### Matching a required band gap among crystals of space group C2

Among 14 crystals of space group C2, one with a band gap of 4.12 eV, within 0.20 eV, is sought. Calculations use r2SCAN in VASP 6.6.1, one candidate per run. The calculations used structures previously relaxed with PBE. The candidates, with their known mean atomic mass:

\begin{tabular}{lr}
\hline
candidate & mean atomic mass (u) \\
\hline
Al8Ag2PtRu & 60.65 \\
Bi2AsPO8 & 54.32 \\
Si2CO6 & 18.24 \\
ScTaGePb3 & 153.36 \\
Ga2In2SbAs2P & 83.96 \\
HfAg4SnPb2Se8 & 110.93 \\
HfSi2O6 & 36.74 \\
LuInSi2O7 & 41.63 \\
ScInGe2O7 & 37.91 \\
Sn2CO6 & 38.38 \\
HfCdSi2O7 & 41.73 \\
YAlSi2O7 & 25.82 \\
TiTa2Si4Ge2 & 74.15 \\
CdSnTeSe & 109.42 \\
\hline
\end{tabular}

Earlier results for crystals of space group C2 mostly pair a higher mean atomic mass with a smaller band gap. The next candidate is chosen on that basis. Starting with YAlSi2O7, the calculated band gap is 5.47 eV. HfCdSi2O7 follows, chosen for its higher mean atomic mass of 41.73 u. Result: 4.20 eV. That meets the target within the tolerance. This crystal is the one sought, and the search ends here.